Adjusting the share of Cd replaced by Zn to set the lattice parameter a of Cd2BrCl3 (P3m1)

The aim here is to find the share of Cd replaced by Zn at which Cd2BrCl3 (P3m1) has a lattice parameter a of 3.59 Å, to within 0.01 Å, using PET-MAD-S 1.6+D3(BJ) in UPET 0.3.1. Runs can be carried out at 0, 25, 50, 75 and 100 % but not in between or beyond these settings.

The search begins at 25 %, with a result of 3.79 Å.

This is too high, and a single run does not show which way to go, so a second run follows at 75 %. It gives 3.65 Å.

A straight line through the last two runs reaches the target at about 96 %. The nearest available setting is 100 %, which gives 3.59 Å.

Since this lies within the tolerance, no further runs are needed.